The aim is to identify, among 10 crystals that contain aluminium, one whose band gap equals 3.88 eV within 0.20 eV. Each candidate is calculated separately in Quantum ESPRESSO 7.5 using PBE. The structural parameters on which these values rest were obtained in an earlier relaxation with PBEsol.

The values of the mean atomic mass, known beforehand for all candidates, are given in the table below.

```
candidate           mean atomic mass (u)
Al2CuAg2 (I4/mmm)                   66.7
YScAl2N4 (R3m)                      30.5
Al3In3Co2Ag2 (Pm)                   75.9
Al2CoRu (I4_1/amd)                  53.5
Al4SiSnO10 (Amm2)                   25.9
Al4GaInN6 (Cm)                      31.4
Sr2TaAlO6 (P4/mmm)                  47.9
Sc3AlO6 (R3)                        25.8
ScAl2GaO6 (R3)                      26.5
Al3Ir (Cu3Au type)                  68.3
```

In earlier results for crystals that contain aluminium, those with a higher mean atomic mass have, for the most part, a smaller band gap. The selection of candidates takes this into account.

For the first candidate, YScAl2N4, the calculation yields 0.32 eV. With the value too low, Al4SiSnO10 is chosen next for its lower mean atomic mass of 25.9 u. The calculation returns 3.81 eV. The result is within the tolerance, and the search ends with this crystal.